Calculations with PBEsol in the unnamed plane-wave code were used to find at which biaxial strain in the (010) plane the strain normal to the plane of TaW5Mo2 (Pm) came to 1.267 %, within 0.200 %. The runs were restricted to the following settings: -2, -1, +1 and +2 %.

Starting at -2 %, the calculation returned 1.843 %.

The value so far was too high. Since a crystal that is stretched in a plane usually gets thinner across it, the next run used +1 %, which gave -0.847 %.

From the last two runs, a linear estimate placed the target at roughly -1.4 %. The nearest setting available was -1 %, which gave 0.921 %.

The results for the neighbouring settings -2 % and -1 % lay on either side of 1.267 %, and both were outside the tolerance. The closest was 0.921 %, obtained with -1 %. Interpolating linearly between the two results gave about -1.4 % for the target.